Which biaxial strain in the (001) plane gives Co2NiRuSi8 (Cmmm) a strain normal to the plane of 2.16 %, within 0.20 %? Runs with PBEsol in GPAW are used to find it. Runs are available only at -2, -1, +1 and +2 %.

At +1 %, the first run gives -1.09 %. So far the result is too low. Because a crystal that is stretched in a plane usually gets thinner across it, the search moved to -2 %. That run gave 2.08 %. No further runs are needed. The tolerance is met.